The question is which of 10 crystals with the fluorite structure has a maximum zone-centre phonon frequency without LO shift of 597 cm⁻¹, within 40 cm⁻¹. The maximum zone-centre phonon frequency without LO shift is calculated for one candidate at a time with r2SCAN in VASP 6.6.1. Earlier calculations give the volume per atom for every candidate, listed below.

| candidate | volume per atom (Å³) |
|---|---|
| SmH2 | 14.18 |
| LaH2 | 15.12 |
| PtSn2 | 22.64 |
| YH2 | 11.71 |
| NiW2 | 15.59 |
| AcH2 | 17.23 |
| PdSi2 | 16.01 |
| ScH2 | 9.05 |
| VH2 | 6.13 |
| NiCu2 | 13.20 |

To choose the next candidate, it helps that for crystals with the fluorite structure a larger volume per atom has mostly gone with a lower maximum zone-centre phonon frequency without LO shift in earlier results. I started with PdSi2, whose maximum zone-centre phonon frequency without LO shift comes out as 264 cm⁻¹. Too low, so the next choice is NiCu2, whose volume per atom is smaller at 13.20 Å³. The result is 265 cm⁻¹. This is too low. Going to a smaller volume per atom leads to ScH2, at 9.05 Å³, which gives 1226 cm⁻¹. Drawing a straight line through the last two points, the target corresponds to a volume per atom near 11.77 Å³. The nearest remaining crystal is YH2 (11.71 Å³), which gives 1133 cm⁻¹. After four runs, the search ends without a match. Going by the results so far and the rule that guided the search, the crystal we want should have a volume per atom between 11.71 Å³ and 13.20 Å³, but none of the candidates left untried falls in that range. The closest result was that of NiCu2, at 265 cm⁻¹.